Goal: find, among 9 calcium-doped crystals, a crystal with a gap between filled and empty levels of 3.5 eV, within 0.2 eV. We run HSE06 in the unnamed plane-wave code on one candidate at a time. For each candidate, the change in volume per atom is already known from earlier calculations, as shown in the table.

| candidate | crystal structure | defect | change in volume (%) |
|---|---|---|---|
| ScNbO4 | P2/c | Ca-doped, cell of 24 atoms | 3.59 |
| SrLu2O4 | Cmcm | Ca-doped, cell of 28 atoms | -1.23 |
| Cu2ZnSnS4 | I-42m | Ca-doped, cell of 32 atoms | 1.49 |
| MgSe | wurtzite | Ca-doped, cell of 36 atoms | 1.68 |
| LiO | P6_3/mmc | Ca-doped, cell of 72 atoms | 3.59 |
| CdS | zinc blende | Ca-doped, cell of 32 atoms | 1.27 |
| Mg2AlAgS4 | I-42m | Ca-doped, cell of 64 atoms | 1.03 |
| BaTiO3 | R3m | Ca-doped, cell of 45 atoms | -1.36 |
| BaO | NiAs type | Ca-doped, cell of 36 atoms | -1.72 |

In calcium-doped crystals, the trend from earlier results is that the gap between filled and empty levels is mostly smaller where the change in volume per atom is larger. We'll let that guide the choice.

First up is Ca-doped CdS: 2.2 eV. Since the result is below the target, we pick Ca-doped BaTiO3 with its smaller change in volume per atom of -1.36 %. That gives 4.1 eV. The value being too high, the search turns to Ca-doped SrLu2O4, which has a larger change in volume per atom (-1.23 %). Its calculated value is 4.7 eV. So Ca-doped SrLu2O4 took us further from the target, even though change in volume per atom said otherwise. Change in volume per atom is only a rough guide, and the search continues. Since the result is above the target, we pick Ca-doped Mg2AlAgS4 with its larger change in volume per atom of 1.03 %. That gives 3.5 eV. This crystal fits, and the search ends after four runs.